**The lattice parameter a of WSnO5 (I4mm) as a function of pressure: locating a target value**

At what pressure does the lattice parameter a of WSnO5 (I4mm) reach 5.327 Å, to within 0.002 Å? We answer this with SevenNet-0 calculations in SevenNet 0.13.0. Calculations are available only at 0, 5, 10, 15 and 20 GPa, so the answer has to be one of these settings.

We begin at 0 GPa and obtain 5.356 Å. Because pressure usually shortens the lattice parameters and the current value is too high, the search moves to 10 GPa. The result there is 5.328 Å. This is within the tolerance, so the search ends here.